Finding the biaxial strain in the (001) plane at which the strain normal to the plane of CdAg2 (I4/mmm) is -2.3 %, within 0.3 %, took several PET-OMAD-S calculations in UPET, which I describe below. Runs are possible only at -1.5, -0.75, +0.75 and +1.5 %, so that is the set of settings to choose from.

My starting point was +0.75 %, and the result there was -1.2 %.

Since the value was too high and a crystal that is stretched in a plane usually gets thinner across it, the sensible next step was +1.5 %. It gave -2.3 %. Since this lies within the tolerance, the search was complete after two runs.